### Adjusting the mean nearest-neighbour distance of InAs (zinc blende) by varying the share of As replaced by N

To determine the share of As replaced by N at which InAs (zinc blende) attains a mean nearest-neighbour distance of 2.283 Å, within 0.020 Å, a series of SevenNet-l3i5 calculations was carried out in SevenNet 0.13.0. Calculations are available only at 0, 25, 50, 75 and 100 %, so the search is confined to these settings.

The first calculation, at 25 %, gives 2.416 Å. Since the value exceeds the target and one run gives no indication of direction, the next calculation is placed at 50 %, yielding 2.339 Å. According to a linear estimate from the last two runs, the target lies near 68 %. At 75 %, the nearest setting available, the calculation yields 2.271 Å. This lies within the tolerance, and the search ended there.